The density of crystals of space group P-3m1 and the search for a target value

Using SevenNet-l3i5 in SevenNet, we calculate the density of 10 crystals of space group P-3m1 one by one until a value of 7.74 g/cm³, within 0.10 g/cm³, is found.

As a guide, the following table lists the known mean atomic mass of each candidate.

\begin{tabular}{lr}
\hline
candidate & mean atomic mass (u) \\
\hline
LaYMn2O6 & 43.4 \\
ZrTi2Pb3O9 & 63.5 \\
CoNiAs2 & 66.9 \\
ScAl2InO6 & 31.0 \\
BaSr2Ti3O9 & 40.0 \\
ZnCu2PbO4 & 58.0 \\
NbAl & 59.9 \\
Fe3Co2Ni & 57.3 \\
Nb7CrN8 & 50.9 \\
MnCdS2 & 57.9 \\
\hline
\end{tabular}

We know from earlier results that, within crystals of space group P-3m1, a higher mean atomic mass usually comes with a higher density, and we let this guide the choice.

1. Our first calculation is for NbAl, and the result is 5.69 g/cm³.
2. Too low. Following the rule of thumb, we move to a higher mean atomic mass and calculate CoNiAs2 (66.9 u), which gives 7.85 g/cm³.
3. If the value changed linearly with the mean atomic mass, the target would lie at about 66.5 u. Of the candidates still open, ZrTi2Pb3O9 (63.5 u) is the closest, and it gives 7.81 g/cm³.

This value lies within the tolerance of the target, so this crystal is the one we were looking for.